At which biaxial strain in the (001) plane does the strain normal to the plane of InCu6Sn (P4/mmm) come to -1.099 %, within 0.100 %? Calculations with PBE+D3(BJ) in CP2K are used to answer this. No runs can be made at settings other than -1, -0.5, +0.5 and +1 %.

Starting at -0.5 %, the result is 0.557 %. The next run uses +1 % and gives -1.106 %. It was chosen because the value so far is too high and a crystal that is stretched in a plane usually gets thinner across it. This meets the target within the tolerance. The search ends after two runs.